## A search among cobalt-doped crystals that contain nitrogen for a chosen substitution energy

Calculations with MACE-MPA-0 in MACE were made one candidate at a time to find which of 8 cobalt-doped crystals that contain nitrogen had a substitution energy of 1.5 eV, with a tolerance of 0.1 eV.

Previous calculations supplied the change in volume per atom of all candidates, which are set out in the following table.

| candidate | crystal structure | defect | change in volume (%) |
|---|---|---|---|
| GaInSbN | R3m | Co-doped, cell of 28 atoms | −3.449 |
| NbN | WC type | Co-doped, cell of 36 atoms | −0.647 |
| Sc3GaN4 | R-3m | Co-doped, cell of 32 atoms | −0.842 |
| Sc3In2N5 | C2/m | Co-doped, cell of 30 atoms | −1.840 |
| Sc2AlIn2N5 | R3m | Co-doped, cell of 40 atoms | 0.372 |
| Sc2Al2InN5 | R3m | Co-doped, cell of 40 atoms | 0.330 |
| VMoN2 | P6_3/mmc | Co-doped, cell of 32 atoms | −0.701 |
| TiCrN2 | P4/mmm | Co-doped, cell of 32 atoms | 0.461 |

Earlier results for cobalt-doped crystals that contain nitrogen had shown that those with a larger change in volume per atom mostly had a higher substitution energy, and this guided the choice.

The first crystal calculated was Co-doped VMoN2. Its substitution energy came out at 2.0 eV. The value lay above the target. The next candidate therefore had a smaller change in volume per atom: Co-doped Sc3GaN4, with −0.842 %, which gave 1.5 eV. With this, the crystal in question had been found, and the search concluded.